Finding the thickness of a film with (11-20) faces at which Li2HCl (R-3m) reaches the wanted electron affinity

Goal: the thickness of a film with (11-20) faces at which the electron affinity of Li2HCl (R-3m) reaches 1.420 eV, within 0.005 eV. Calculations with r2SCAN in VASP answer this. The available settings are limited to 5, 8.3, 11.6 and 15 Å.

Run 1 at 8.3 Å gives 1.335 eV. Too low. One point gives no direction, so the second run is at 11.6 Å, giving 1.401 eV. The step helped but fell short, so we go further, to 15 Å, which gives 1.423 eV. The run at 15 Å gives 1.423 eV, which meets the target. The search ends after three runs.